The question is at which biaxial strain in the (001) plane the in-plane stress of KSbS2 (C2/c) reaches 0.59 GPa, within 0.07 GPa. I answer it with PET-MAD-S 1.6+D3(BJ) calculations in UPET 0.3.1. The protocol allows runs at -2, -1, +1 and +2 % and at no other settings.

At -1 %, the first calculation yields -0.47 GPa.

The result so far is too low. Since more stretching needs more tensile stress, I move to +1 %, which gives 0.40 GPa.

The value moved toward the target without reaching it, so I continue to +2 %. It gives 0.74 GPa.

The search ends without a match. Neighbouring settings +1 % and +2 % bracket the target of 0.59 GPa, yet both results stay outside the tolerance. I record +2 % as the closest, with 0.74 GPa, and note that linear interpolation puts the target at about +1.6 %.